At which pressure does the mean nearest-neighbour distance of KCoF3 (P4/mmm) reach 2.1336 Å, within 0.0020 Å? This section answers the question with PBEsol calculations in GPAW 26.7.0. The set of allowed settings is limited to 0, 1.5, 3, 4.5 and 6 GPa.

The first run, at 0 GPa, gives 2.1772 Å. At this point the value is too high. It is known that pressure usually brings the atoms closer together, so the search moves to 1.5 GPa. The result there is 2.1652 Å. If we draw a straight line through the last two results, it meets the target at roughly 5.5 GPa. We use the closest setting, 6 GPa, and obtain 2.1339 Å. This meets the tolerance, and the search finishes.